**The strain along [001] under uniaxial stress at which W (bcc) reaches a chosen product of resistivity and mean free path**

For W (bcc), the product of resistivity and mean free path is to be brought to 7.58 ×10⁻¹⁶ Ω m², within 0.02 ×10⁻¹⁶ Ω m², by choosing the strain along [001] under uniaxial stress. Calculations with PBEsol in the unnamed code at different settings settle the question. Calculations are available only at -3, -2, -1 and 0 %, so the answer has to be chosen from among these settings.

The search opens with a run at 0 %, which gives 7.92 ×10⁻¹⁶ Ω m². We started at one end of the available settings, and the value there is too high. Only the settings on the opposite side can help, so the next run uses -1 % and yields 7.90 ×10⁻¹⁶ Ω m². This moved towards the target but fell short, so we go further, to -3 %, and obtain 7.59 ×10⁻¹⁶ Ω m². This meets the target of 7.58 ×10⁻¹⁶ Ω m² within the tolerance, which ends the search.